An effective electron mass target and a screen of crystals of three elements

The question is which of 10 crystals of three elements has an effective electron mass of 0.40 mₑ, within 0.02 mₑ. The effective electron mass is calculated with BLYP+D3 in SIESTA, one candidate at a time. Earlier calculations give the minimum direct gap of every candidate, listed below.

| candidate | structure | minimum direct gap (eV) |
|---|---|---|
| ZnCdCl4 | C2/m | 3.76 |
| Al3Sb2As | P3m1 | 0.54 |
| Ca2I3Br | P3m1 | 4.31 |
| Sr2I3Br | P3m1 | 4.17 |
| CdHgCl4 | C2/m | 2.79 |
| MgGeAs2 | Pna2_1 | 0.62 |
| MgZn3O4 | Pmm2 | 1.43 |
| Ba4ClF7 | Pm | 5.90 |
| ZnCd2Te3 | Cm | 0.59 |
| MgCdCl4 | C2/m | 3.89 |

Among crystals of three elements, a larger minimum direct gap mostly goes with a larger effective electron mass, at least in earlier results. That is a useful guide here.

1. A first run on Al3Sb2As yields 0.21 mₑ.
2. That is too low, so a crystal with a larger minimum direct gap comes next: MgZn3O4, whose minimum direct gap is 1.43 eV. It gives 0.22 mₑ.
3. With the last result too low, ZnCdCl4 follows (minimum direct gap 3.76 eV, which is larger), and it gives 0.39 mₑ.

This crystal matches 0.40 mₑ within tolerance, which ends the search.